Among 14 crystals that contain germanium, one is sought whose effective hole mass equals 1.65 mₑ to within 0.08 mₑ. Calculations with LAK in VASP are made for a single candidate at a time. Prior to these calculations, all structures had been relaxed using PBEsol. The candidates and their band gap, as obtained in earlier calculations, are tabulated below.

```
candidate           band gap (eV)
Ti2GeO6 (C222)              4.425
Si9Ge (Cm)                  1.130
AlInGeSnO6 (R3)             1.986
HfSi2GeO8 (I-4m2)           2.490
Mg6SiGeSn (Imm2)            0.475
Si7Ge2Sn (R3m)              0.573
Ti5Pt5Si2Ge3 (R3m)          1.180
ZrTiGe2O6 (P4mm)            1.967
HfSiGeN4 (P2_1/m)           2.901
Tl2Ge2I3Br3 (Cm)            0.531
Ge4PbTe3Se2 (Cm)            0.454
Si3GePb2C6 (P31m)           1.762
Cs2Ge2I3Br3 (Cm)            0.523
SiGe (R-3m)                 0.955
```

The choice is guided by earlier results for crystals that contain germanium, in which a larger band gap usually accompanies a larger effective hole mass.

Starting with Ti5Pt5Si2Ge3 gives an effective hole mass of 0.64 mₑ. Since the result is below the target, HfSi2GeO8 is chosen next for its larger band gap of 2.490 eV. Its result is 2.14 mₑ. Linear estimate from the last two results: band gap about 2.062 eV. Closest remaining candidate: AlInGeSnO6, at 1.986 eV. Result: 1.58 mₑ. That matches the target of 1.65 mₑ to within tolerance, so this crystal is the one sought, found after three runs.